A target density among crystals that contain rubidium

We calculate the density of 13 crystals that contain rubidium one by one with WC in SIESTA until one reaches 6.0 g/cm³ within 0.1 g/cm³.

Each candidate comes with a known mean atomic mass, collected in the table below.

| candidate | structure | mean atomic mass (u) |
|---|---|---|
| RbO3F | R3m | 30 |
| RbGaTe2 | P6_3/mmc | 103 |
| RbLaS2 | R-3m | 72 |
| CsRbSCl6 | F-43m | 51 |
| RbNaO | P4/nmm | 41 |
| RbBiTe2 | P6_3/mmc | 137 |
| Rb2PtCl6 | Fm-3m | 64 |
| RbInS2 | I4/mcm | 66 |
| RbO | zinc blende | 51 |
| CsRbHfF6 | P3m1 | 57 |
| RbKCa2F6 | Fm-3m | 32 |
| RbAgI2 | P-3m1 | 112 |
| RbTlTe2 | P6_3/mmc | 136 |

Among crystals that contain rubidium, a higher mean atomic mass mostly goes with a higher density, according to earlier results. The search uses this to pick the next candidate.

The first candidate is RbGaTe2, and its density comes out as 5.3 g/cm³.

Since the result is too low, the next candidate has a higher mean atomic mass. We choose RbAgI2 (112 u) and obtain 5.1 g/cm³.

With RbAgI2, the search moves away from the target instead of toward it, so the mean atomic mass is not the only factor. To bring the result up, we take a crystal with a higher mean atomic mass, namely RbBiTe2 at 137 u. Its result is 6.0 g/cm³.

This crystal is the one the search looks for, so it ends here.